A crystal with a chosen electron affinity among films that contain oxygen

Among 8 films that contain oxygen, which one has an electron affinity of 2.85 eV to within 0.10 eV? I find out by calculating candidates one by one with PBE, in GPAW 26.7.0.

From earlier calculations, the candidates have the mean nearest-neighbour distances shown here.

| candidate | crystal structure | film | mean nearest-neighbour distance (Å) |
|---|---|---|---|
| SiO2(010) | Pna2_1 | 14.2 Å | 1.618 |
| ZnGeO3(11-20) | R-3 | 7.6 Å | 1.883 |
| MgTi2O5(001) | Cmcm | 15.2 Å | 1.871 |
| ZrO2(001) | I4_1/amd | 16.2 Å | 2.078 |
| MgSiO3(11-20) | R3c | 7.3 Å | 1.739 |
| SnSiO4(100) | I-4 | 8.0 Å | 1.697 |
| Zn3SO2(100) | Imm2 | 3.5 Å | 1.954 |
| LuYO3(11-20) | P3m1 | 5.5 Å | 2.129 |

I choose candidates with the help of earlier results for films that contain oxygen: in these, the mean nearest-neighbour distance and the electron affinity mostly move in opposite directions, so a larger mean nearest-neighbour distance points to a smaller electron affinity.

A first calculation, for MgSiO3(11-20), gives an electron affinity of 3.15 eV. To bring the value down I take MgTi2O5(001), whose mean nearest-neighbour distance of 1.871 Å is larger. It yields 3.91 eV. The result for MgTi2O5(001) moved away from the target, against the rule of thumb, so mean nearest-neighbour distance is not all that counts. I continue the search. Since the result lies above the target, I choose a candidate with a larger mean nearest-neighbour distance. It is ZrO2(001) (2.078 Å), and the result is 2.84 eV. With this result the crystal matches the target, and I stop.